This section searches 12 crystals that contain nickel for one with a volume per atom of 25.5 Å³, to within 0.4 Å³. Candidates are calculated one at a time with PET-OMat-S in UPET 0.3.1. For all candidates the mean atomic mass is available in advance, as shown below.

```
candidate	structure	mean atomic mass (u)
FeNi6Pt	Pmm2	75
Ni2RhRu	P3m1	80
MnFeNi4Pd2	P-4m2	70
MgNi2Te3	P6_322	87
Cr3CoNiPd	P4mm	63
Pr2Ni2I	P6_3/mmc	105
NiRu5	P-6m2	94
Co4Ni3W	P-4m2	74
Cd2Co3Ni3N2	P4mm	61
LuFeNiO4	R3m	51
GdCo2Ni3	Cmmm	75
MnFeCo5Ni	P4/mmm	58
```

Earlier results for crystals that contain nickel indicate that a higher mean atomic mass mostly goes together with a larger volume per atom. The choice of candidates was based on this. The first calculation is made for MnFeNi4Pd2 and gives 12.4 Å³. This is too low, so a crystal with a higher mean atomic mass is tried next: Pr2Ni2I, whose mean atomic mass is 105 u. It gives 25.7 Å³. With this result the search is complete: this crystal is the one that was looked for, and it took two runs to find it.